Out of 11 crystals of three elements, we want the one with a mean nearest-neighbour distance of 2.423 Å, within 0.030 Å. Calculations use rev-vdW-DF2 in VASP 6.6.1 and treat one candidate at a time. The following table gives the known mean atomic mass of each candidate.

| candidate | mean atomic mass (u) |
|---|---|
| Hf2Se3S (Pm) | 104.33 |
| Ge2PbC3 (P3m1) | 64.75 |
| GaBP2 (P-6m2) | 35.62 |
| HgPbS2 (P-6m2) | 117.98 |
| Pb4Se3S (P4/mmm) | 137.22 |
| NbMo3Se8 (P-6m2) | 84.38 |
| InBN2 (P-6m2) | 38.41 |
| AlBN2 (Cmm2) | 16.45 |
| Cr2Cl3F3 (R3) | 33.42 |
| Cu2ReBr6 (R-3) | 88.08 |
| Ag2ReCl6 (R-3) | 68.29 |

Previous results for crystals of three elements indicate that the mean nearest-neighbour distance is mostly larger when the mean atomic mass is higher. That helps us choose among the candidates.

We start with Hf2Se3S and obtain 2.606 Å.

The value exceeds the target. Next is NbMo3Se8, with a lower mean atomic mass, namely 84.38 u. The calculation gives 2.556 Å.

From the last two results, a linear estimate gives a mean atomic mass of about 31.31 u. Among the crystals not yet calculated, Cr2Cl3F3 is closest with 33.42 u. Its result is 2.103 Å.

The linear estimate through the last two points is a mean atomic mass of about 69.42 u. We calculate Ag2ReCl6, whose mean atomic mass of 68.29 u is closest, and get 2.409 Å.

This is the crystal that meets the target of 2.423 Å, so the search is complete.